## Which strain along [010] under uniaxial stress gives Mo4Te6SeS (Pm) the uniaxial stress we want

At what strain along [010] under uniaxial stress does the uniaxial stress of Mo4Te6SeS (Pm) come to −0.8 GPa (within 0.1 GPa)? To find out, we ran MACE-MPA-0+D3(BJ) calculations in MACE 0.3.16. Only a fixed set of settings is available for runs, namely -1, -0.5, +0.5 and +1 %.

Our first run is at +1 %, with a result of 0.9 GPa.

We know that more stretching needs more tensile stress. With the current value too high, that points toward +0.5 %, which comes out at 0.5 GPa.

From a straight line through the last two points, the target should be at roughly −1.12 %. At −1 %, the nearest setting, we get −1.0 GPa.

With −1 % and +0.5 % on either side of the target, −0.5 % is the natural next step. It gives −0.5 GPa.

Neither −1 % nor −0.5 % gets within the tolerance, even though the target of −0.8 GPa lies between their results and no other setting sits between them. −1 % comes closest with −1.0 GPa. Drawing a straight line between the two results gives about −0.80 % for the target.